**The biaxial strain in its plane at which TiS2 (single layer) has the wanted film height**

I looked for the biaxial strain in its plane at which the film height of TiS2 (single layer) hits 2.73 Å (tolerance 0.01 Å), using r2SCAN in VASP. Runs are only available at 0, +1, +2 and +3 %.

A first run at 0 % gives 2.81 Å. The value from the first run, at the edge of the available settings, is too high. That leaves one direction only, and +2 % gives 2.75 Å. A linear estimate from the last two runs points to about +2.7 %, so I ran the nearest setting, +3 %: 2.72 Å. That is close enough, so the search stops after three runs.